The task was to find the strain along [0001] under uniaxial stress that brought the density of B5As2P3 (R3m) to 3.973 g/cm³, within 0.009 g/cm³. Calculations were done with GFN1-xTB in tblite. Only the settings -3, -1.5, 0, +1.5 and +3 % were accessible to the calculations.

The first run, at -1.5 %, gave 4.018 g/cm³. +1.5 % came next and gave 3.930 g/cm³. It was chosen because the value had been too high and stretching a crystal usually lowers its density.

A linear estimate from the last two runs put the target near 0.0 %, so we ran at 0 %, the closest setting available. It gave 3.974 g/cm³. This met the target of 3.973 g/cm³ within the tolerance after three runs in total.